Finding the share of Cs replaced by Tl that gives CsPbBr3 (Pnma) the right mean nearest-neighbour distance

The question is which share of Cs replaced by Tl gives CsPbBr3 (Pnma) a mean nearest-neighbour distance of 3.0991 Å, within a tolerance of 0.0030 Å. Each step is a calculation with AM05, carried out in SIESTA. Because runs can only be performed at 0, 25, 50 and 75 %, the question comes down to choosing among these settings.

To begin with, a run at 25 % gives 3.1098 Å. This result is above the target, and one run alone cannot show which way the setting should move, so the next run is made at 50 %, giving 3.0976 Å. That falls inside the tolerance, which brings the search to a close. Judging by interpolation between the runs, exactly 3.0991 Å lies at around 46.9 %.